Which of 12 crystals that contain sodium has a maximum zone-centre phonon frequency without LO shift of 212.11 cm⁻¹, within 5.00 cm⁻¹? We calculate the maximum zone-centre phonon frequency without LO shift for one candidate at a time, with vdW-DF-cx in SIESTA 5.4.2. Here is the mean nearest-neighbour distance of each candidate, as found in earlier calculations.

| candidate | mean nearest-neighbour distance (Å) |
|---|---|
| NaBiS2 (R-3m) | 2.87 |
| NaCrS2 (R-3m) | 2.52 |
| NaAu2 (cubic Laves) | 2.95 |
| Na2MgCd (P6_3/mmc) | 3.06 |
| NaF (rock salt) | 2.36 |
| NaAg2 (cubic Laves) | 2.95 |
| Na2MgHg (P6_3/mmc) | 2.97 |
| NaNbSe2 (P6_3/mmc) | 2.71 |
| NaPb3 (Cu3Au type) | 3.46 |
| KNaAl2Te4 (I422) | 2.88 |
| NaLi2P (Heusler) | 2.73 |
| Na3Sb (P6_3/mmc) | 3.14 |

We can use a trend from earlier results: in crystals that contain sodium, a larger mean nearest-neighbour distance usually comes with a lower maximum zone-centre phonon frequency without LO shift. The first candidate is Na2MgHg, with a maximum zone-centre phonon frequency without LO shift of 239.72 cm⁻¹. The result is above the target, so we move to a larger mean nearest-neighbour distance. The crystal Na2MgCd, at 3.06 Å, gives 213.82 cm⁻¹. That is close enough to the target of 212.11 cm⁻¹, so this crystal is the answer.